The question is at which thickness of a film with (111) faces the minimum direct gap of Ca2Si (antifluorite) reaches 0.93 eV, within 0.02 eV. I answered it with PBEsol calculations in CP2K 2026.2. Runs are possible only at 4.1, 8.3, 12.4 and 16.6 Å.

At 12.4 Å, the first run gives 0.77 eV. The value lies below the target. To learn which way to go, a second run was made at 8.3 Å, giving 0.93 eV. That is within the tolerance of the target, so the search ends here.